Calculations with LDA in Quantum ESPRESSO are used to find the share of Si replaced by Ge at which SiC (zinc blende) has a lattice parameter a of 4.484 Å. A deviation of up to 0.010 Å is accepted. Only 0, 25, 50, 75 and 100 % are possible as settings for the runs.

At 0 %, the first value is 4.325 Å. The first result, from a setting at the edge of the range, falls short of the target. What is left lies on one side of that setting. The run with 50 % follows, and its result is 4.427 Å. A straight line through the last two runs reaches the target at about 78 %. The nearest available setting is 75 %, which gives 4.478 Å. That lies within the tolerance around the target of 4.484 Å. The search stops here.